Which of 13 crystals of space group I-42m has a formation energy of -3.21 eV/atom, within 0.10 eV/atom? We calculate formation energy for one candidate at a time, at the PBE level with GPAW.

For each candidate, the volume per atom from earlier calculations is shown below.

```json
[
  {"candidate": "Ag2HgSiTe4", "volume per atom (Å³)": 32.3},
  {"candidate": "FeCu2SnS4", "volume per atom (Å³)": 20.2},
  {"candidate": "Cu2HgSiTe4", "volume per atom (Å³)": 28.8},
  {"candidate": "Ag3PS4", "volume per atom (Å³)": 22.2},
  {"candidate": "Al4SbAs3", "volume per atom (Å³)": 25.1},
  {"candidate": "Ga3InTe4", "volume per atom (Å³)": 29.7},
  {"candidate": "GaCd2CuSe4", "volume per atom (Å³)": 26.0},
  {"candidate": "BaSrZr2O6", "volume per atom (Å³)": 14.6},
  {"candidate": "Zr3TiO8", "volume per atom (Å³)": 11.2},
  {"candidate": "Ga4SbAs2P", "volume per atom (Å³)": 24.6},
  {"candidate": "BaZrAl2Se6", "volume per atom (Å³)": 23.9},
  {"candidate": "Au2HgSiTe4", "volume per atom (Å³)": 31.9},
  {"candidate": "NaMn2InSe4", "volume per atom (Å³)": 27.7}
]
```

Earlier results for crystals of space group I-42m indicate that those with a larger volume per atom mostly have a higher formation energy, which is used to guide the search.

The calculation for NaMn2InSe4 comes first and returns -0.61 eV/atom. Since the value is too high, Zr3TiO8 is tried next, having a smaller volume per atom of 11.2 Å³. It yields -3.32 eV/atom. Next is BaSrZr2O6, whose volume per atom of 14.6 Å³ is larger. Its result is -3.28 eV/atom. Since this agrees with the target of -3.21 eV/atom, the search ends with this crystal.